We looked for the thickness of a hydrogen-capped film with (001) faces that brings the minimum direct gap of Sn (diamond) to 0.97 eV (tolerance 0.06 eV), calculating with PBE in VASP 6.6.1. Only 5, 6.6, 8.3 and 10 Å can be used as settings for the runs.

The first run, at 10 Å, gives 0.40 eV. Starting from an extreme setting gave a value below the target. That leaves only the settings on one side, and 8.3 Å comes next, at 0.75 eV.

That step went the right way but not far enough, so we moved on to 6.6 Å, which gives 0.98 eV. That falls within the tolerance, which ends the search after three runs.